Selection among crystals that contain zirconium by formation energy

One of 9 crystals that contain zirconium is to be identified whose formation energy comes to -1.984 eV/atom, within 0.070 eV/atom. The candidates are calculated in turn with PBEsol in VASP. The following table lists the candidates together with their mean nearest-neighbour distance, taken from earlier calculations.

```
candidate           mean nearest-neighbour distance (Å)
Li2ZrTeO6 (R3)                                     1.96
Zr3TiO8 (Pmm2)                                     2.00
CaZrAl2O6 (P4/mmm)                                 1.97
La2ZrZnO6 (R-3)                                    2.13
Zr2VMn4W (R-3m)                                    2.59
ZrHf3S8 (P-42m)                                    2.50
ZrHfTiSnO8 (C222)                                  2.01
Zr3GeO8 (P2/m)                                     2.00
Zr5HfN6 (C2/m)                                     2.26
```

The selection relies on a trend found earlier for crystals that contain zirconium: a larger mean nearest-neighbour distance mostly accompanies a higher formation energy. The first candidate is La2ZrZnO6, whose formation energy comes out as -3.106 eV/atom. Being below the target, the result points to a crystal with a larger mean nearest-neighbour distance. For ZrHf3S8, with 2.50 Å, the calculation gives -1.385 eV/atom. This is too high, so a crystal with a smaller mean nearest-neighbour distance is taken next: Zr5HfN6, with a mean nearest-neighbour distance of 2.26 Å. It gives -1.977 eV/atom. The crystal thus meets the target of -1.984 eV/atom, and no further candidate is examined.